In this exercise I search 10 films with (110) faces that contain silver for a work function of 3.22 eV, within 0.05 eV, calculating one candidate at a time with PBE in VASP 6.6.1.

For each candidate, the mean nearest-neighbour distance is known from earlier work, and I collect the values in the following table.

| candidate | crystal structure | film | mean nearest-neighbour distance (Å) |
|---|---|---|---|
| Mg2Sc3Ag5(110) | – | 12 Å, Mg at the surface | 2.90 |
| SrAg2(110) | Imma | 8.2 Å | 2.96 |
| InAgAu2Sn2(110) | – | 9 Å, Ag at the surface | 2.81 |
| ScAg(110) | CsCl type | 7.3 Å | 2.90 |
| MgAlAg2(110) | Heusler | 9.2 Å | 2.81 |
| Li2InAgO2(110) | – | 9 Å, Ag at the surface | 2.04 |
| MgAg2(110) | C2/m | 11.9 Å | 2.84 |
| Li3Y2Ag5(110) | – | 11 Å, Y at the surface | 2.75 |
| Mg4CdAg5(110) | P4/mmm | 9.5 Å | 2.86 |
| Al3NiAg2(110) | P4/mmm | 6.3 Å | 2.64 |

Earlier results for films with (110) faces that contain silver show that those with a larger mean nearest-neighbour distance mostly have a smaller work function. I use this to choose the next candidate.

I begin the search with Mg4CdAg5(110) and obtain 4.13 eV.

I need a lower value, so I go to a crystal with a larger mean nearest-neighbour distance. For SrAg2(110), with 2.96 Å, I get 3.24 eV.

It matches the target of 3.22 eV within the tolerance, so this is the crystal I was looking for.